Using SevenNet-0+D3(BJ) calculations in SevenNet 0.13.0, one crystal at a time, we look among 12 crystals of space group Cm for a minimum optical phonon frequency of 43.0 cm⁻¹, within 2.0 cm⁻¹.

We begin with the mean atomic mass, already known for each candidate and collected in the table.

| candidate | mean atomic mass (u) |
|---|---|
| AlGaS3 | 38.6 |
| Ga2In2SeS3 | 68.0 |
| Bi3SbTe4Se2 | 141.7 |
| Al2InAs2P | 58.3 |
| YSc4GaN6 | 35.2 |
| In2Cd3GeO8 | 54.8 |
| ZrTa2HgO8 | 65.1 |
| ZrHf2Se4S2 | 92.0 |
| Zn3CdO4 | 46.6 |
| Sn3Se4S2 | 81.8 |
| GaIn3TeSe3 | 97.3 |
| La2SiGeO7 | 44.6 |

Earlier results for crystals of space group Cm show that mean atomic mass and minimum optical phonon frequency mostly move in opposite directions, so that a higher mean atomic mass tends to go with a smaller value of minimum optical phonon frequency. We use this to guide the choice among the candidates. The first candidate is GaIn3TeSe3, and its minimum optical phonon frequency comes out as 23.4 cm⁻¹. We are below the target and therefore move to a lower mean atomic mass. For ZrTa2HgO8, at 65.1 u, we find 28.4 cm⁻¹. The value lies below the target, so the next candidate should have a lower mean atomic mass. We take La2SiGeO7, with 44.6 u, and obtain 55.2 cm⁻¹. A straight line through the last two results puts the target at a mean atomic mass of about 53.9 u. Of the candidates left, In2Cd3GeO8 comes nearest with 54.8 u, and it gives 42.1 cm⁻¹. With this result the search ends, since the crystal matches the target of 43.0 cm⁻¹.